The task is to find the pressure at which the mean nearest-neighbour distance of SiSnPb2Sb4 (I-4) reaches 2.865 Å, within 0.003 Å. This is answered by calculations with TM in VASP. A run may be performed at each of the settings 0, 1.5, 3 and 4.5 GPa, but at no other setting.

Starting at 0 GPa, the calculation gives 2.884 Å. The result so far is too high, and since pressure usually brings the atoms closer together, the setting 3 GPa is the appropriate next step. It gives 2.849 Å.

The straight line through the two most recent results meets the target at roughly 1.6 GPa. At 1.5 GPa, the nearest setting available, the result is 2.866 Å. The result agrees with the target of 2.865 Å within the tolerance, so the search is complete after three runs.